**Determination of the share of In replaced by Ga at which In3Se2S (single layer) attains a specified lattice parameter b**

Calculations with LDA in SIESTA 5.4.2 are carried out at several values of the share of In replaced by Ga until the lattice parameter b of In3Se2S (single layer) lies within 0.05 Å of 19.86 Å. Calculations are available at the following settings only: 0, 33.3, 50, 83.3 and 100 %.

At 0 %, the starting point, the result is 20.36 Å. At the extreme setting used first, the value was too high. This leaves only the settings on one side to be tried. The run at 50 % gives 19.72 Å.

Linear estimation from the last two runs suggests 39 %. Taking the nearest available setting, 33.3 %, one obtains 19.96 Å. No available setting meets the target. Settings 33.3 % and 50 % are adjacent and bracket 19.86 Å, yet both miss it by more than the tolerance. The nearer result, 19.96 Å, comes from 33.3 %, and a straight line between the two results crosses the target at roughly 40 %.